For ZnS (wurtzite), we search for the share of S replaced by Se that brings the lattice parameter a to 3.9378 Å within 0.0100 Å. Each run is an r2SCAN+D3(BJ) calculation in the unnamed plane-wave code. Keep in mind that calculations can be run only at 0, 16.7, 50, 83.3 and 100 %, so the answer has to be one of these settings.

Our starting point is 0 %, which gives 3.7858 Å.

Because the first run already sat at the end of the range and came out too low, every remaining setting lies on one side of it. We therefore continued with 50 % and obtained 3.8799 Å.

The last two points, joined by a straight line, suggest about 81 %. We take the nearest available setting, 83.3 %, which gives 3.9443 Å.

This meets the target of 3.9378 Å within the tolerance, so no further runs are needed.

The table below lists all of the runs described above, in the order in which they were made.

```
share replaced (%)   a (Å)
0                   3.7858
50                  3.8799
83.3                3.9443
```